# Finding a crystal with a wanted volume per atom among crystals of space group P-43m

We calculate the volume per atom of 11 crystals of space group P-43m with r2SCAN in VASP, one candidate at a time, until one comes within 0.8 Å³ of 18.5 Å³. For every candidate the mean atomic mass is known in advance, as shown here.

| candidate | mean atomic mass (u) |
|---|---|
| Mg3CdSe4 | 63 |
| In4Bi3Sb | 151 |
| CrReO4 | 50 |
| Hg3PbTe4 | 165 |
| Zn3Sb2P4 | 63 |
| Ga4Bi3Sb | 128 |
| GaIn3P4 | 67 |
| NbCu3Se4 | 75 |
| Al4As3N | 43 |
| Nb2Cd3Sb4 | 112 |
| Na3LiBr4 | 49 |

In earlier results for crystals of space group P-43m, the volume per atom was mostly larger where the mean atomic mass was higher. We use that to pick the next candidate.

Our first calculation is for Hg3PbTe4, with a result of 38.7 Å³.

The result is above the target. Next is Na3LiBr4, whose mean atomic mass is lower at 49 u, and it comes out at 31.9 Å³.

Above target. Going to a lower mean atomic mass, we calculate Al4As3N (43 u) and get 18.9 Å³.

This is the crystal we were looking for, and the search ends here.